At which thickness of a film with (110) faces does the electron affinity of NaLaO2 (I4_1/amd) come to 1.657 eV, within 0.010 eV? Calculations with PBE in the unnamed plane-wave code answer this. The data set covers 5.1, 6.8, 8.5 and 10.2 Å and no intermediate settings.

A first calculation at 8.5 Å yields 1.686 eV. One run cannot show the direction, and this one came out too high. The next run, at 5.1 Å, gives 1.908 eV. Moving in this direction took the value further from the target, so the next run switches sides to 10.2 Å. It gives 1.657 eV. That result is close enough to 1.657 eV, and the search stops after three runs.